**Tuning the band gap of SnSeS (Cc) through the strain along [010] under uniaxial stress**

To find the strain along [010] under uniaxial stress at which SnSeS (Cc) attains a band gap of 2.88 eV, within 0.01 eV, we performed a series of GLLB-SC calculations with GPAW 26.7.0. Structural relaxation had been carried out separately with r2SCAN before the properties were computed. Since runs are possible only at -1.6, -0.8, 0, +0.8 and +1.6 %, the answer is restricted to these values.

We began at 0 %, where the calculation yields 2.91 eV. With the value above the target and only one run available, we probed the dependence with a calculation at +0.8 %, which gives 2.94 eV. A straight line through the last two results reaches the target at about −0.80 %. The nearest available setting is −0.8 %, which gives 2.88 eV. This value lies within the tolerance, so the search was complete after three runs.

The table below lists all of the runs described above in the order in which they were performed.

```
strain (%)  band gap (eV)
0                    2.91
0.8                  2.94
−0.8                 2.88
```